The aim was to find the share of Te replaced by Se that brings the bulk modulus of AgInTe2 (P-4m2) to 46.94 GPa, within 0.50 GPa. I calculated it with PBEsol in the unnamed code. Calculations are possible at 0, 25, 50, 75 and 100 % only, and at no other setting.

My first run was at 75 %, and the result is 51.27 GPa.

Since the result is too high and one run cannot show the direction, I ran a second calculation at 25 %. The result is 46.76 GPa.

I accepted this value, since it lies within the tolerance, and made no further runs.

An interpolation between the runs gives about 27.0 % for exactly 46.94 GPa.